# Searching crystals that contain yttrium for a set maximum zone-centre phonon frequency without LO shift

Which of 11 crystals that contain yttrium had a maximum zone-centre phonon frequency without LO shift of 648.71 cm⁻¹, within 10.00 cm⁻¹? We calculated one candidate after another with PET-MAD-S 1.6+D3(BJ) in UPET 0.3.1.

Values of bulk modulus for all candidates were already available from earlier calculations:

| candidate | structure | bulk modulus (GPa) |
|---|---|---|
| Y2Sc2GaInN6 | C2 | 163 |
| YScGaN3 | Pmmm | 189 |
| Y2Sc3Al2N7 | R3m | 195 |
| YSc2GaN4 | R3m | 195 |
| YSc5N6 | C2/m | 190 |
| YSc2Al2N5 | R-3m | 208 |
| Y4As2S3 | P-6m2 | 71 |
| Y4As2Se3 | P-6m2 | 64 |
| Y2ScInN4 | C2/m | 174 |
| YIn2N3 | P-3m1 | 173 |
| YGa2N3 | P-3m1 | 215 |

In earlier results for crystals that contain yttrium, the maximum zone-centre phonon frequency without LO shift was mostly higher when the bulk modulus was higher. The candidates were chosen with this in mind.

We started with YSc2Al2N5, which gave 745.37 cm⁻¹.

To bring the value down, we picked Y2ScInN4, with a lower bulk modulus of 174 GPa, and obtained 584.59 cm⁻¹.

From a straight line through the two latest results, the target lay near a bulk modulus of 188 GPa. We took YScGaN3, at 189 GPa, and obtained 687.31 cm⁻¹.

The search ended without a match. Going by the results so far and the rule that guided the search, the wanted crystal should have had a bulk modulus between 174 GPa and 189 GPa, but none of the untried candidates fell in that range. The closest result was that of YScGaN3, at 687.31 cm⁻¹.